## Searching among crystals that contain scandium for a crystal with a chosen minimum direct gap

The aim is to find which of 14 crystals that contain scandium has a minimum direct gap of 1.1 eV, within 0.1 eV, calculating one candidate at a time with AM05 in SIESTA.

Each candidate's formation energy, taken from earlier calculations, appears in the following table.

| candidate | formation energy (eV/atom) |
|---|---|
| Y2Sc2InN5 (R3m) | -1.611 |
| Sc2GaInS6 (P-3m1) | -1.072 |
| ScTaO4 (C2/m) | -3.262 |
| ScAlBi2O6 (P-6m2) | -2.182 |
| ScAl2In3N6 (P31m) | -0.767 |
| Li2ScRhO4 (P-3m1) | -1.983 |
| ScAlN2 (P4/mmm) | -1.645 |
| ScGaCu2O4 (P-3m1) | -1.874 |
| Sc2GaInO6 (P-3m1) | -2.529 |
| YScAlN3 (P3m1) | -1.745 |
| Ba2ScTaO6 (P4/mmm) | -3.356 |
| ScAlN2 (R-3m) | -1.779 |
| Y2ScAlO6 (P-6m2) | -3.522 |
| CuScO2 (R-3m) | -2.374 |

Guiding the choice is a rule from earlier results for crystals that contain scandium: as formation energy rises, minimum direct gap mostly falls.

Starting with Y2ScAlO6, the calculation gives 3.1 eV.

Since the result is above the target, ScGaCu2O4 is chosen next for its higher formation energy of -1.874 eV/atom. Its result is 1.5 eV.

Joining the last two results by a straight line gives a formation energy of about -1.462 eV/atom. Y2Sc2InN5, with -1.611 eV/atom, is nearest among those left and yields 1.1 eV.

Being within the tolerance, this crystal concludes the search.